**On the choice of biaxial strain in the (001) plane for a given volume per atom of TaNb2VO10 (Pm)**

The aim is to find the biaxial strain in the (001) plane at which the volume per atom of TaNb2VO10 (Pm) reaches 17.18 Å³, within 0.04 Å³. This is determined by a series of PBE calculations in CP2K. Within this study, a crystal can be evaluated at -1.5, -0.75, 0, +0.75 and +1.5 % only.

The search begins at -1.5 %, where the result is 16.41 Å³. So far the value is too low. It is known that stretching a crystal usually gives it more volume. The search therefore moves to -0.75 %, and the result is 16.57 Å³. Drawing a straight line through the two most recent points, one expects the target at roughly +2.11 %. The run at +1.5 %, the nearest available setting, gives 17.18 Å³. At +1.5 % the value of 17.18 Å³ meets the target, and the search concludes after three runs.